# Finding the biaxial strain in the (100) plane that sets the density of AlNiCuMo (P4mm)

Question: at which biaxial strain in the (100) plane does the density of AlNiCuMo (P4mm) reach 7.900 g/cm³, within 0.010 g/cm³? We answer this with PET-OMat-S calculations in UPET. Runs can be done at -2, -1, 0, +1 and +2 % and nowhere else. Any answer has to come from one of these settings.

At -2 %, the first calculation gives 7.978 g/cm³. The last result is too high. The relevant physics is that stretching a crystal usually lowers its density. -1 % lies on the side this suggests. Its result is 7.926 g/cm³. Not far enough yet. Continuing in the same direction, we try 0 %. This gives 7.865 g/cm³. The target of 7.900 g/cm³ lies between the results for -1 % and 0 %. These two settings are neighbours. Neither result falls within the tolerance. The nearest is -1 %, at 7.926 g/cm³. A linear estimate puts the matching setting at about -0.6 %.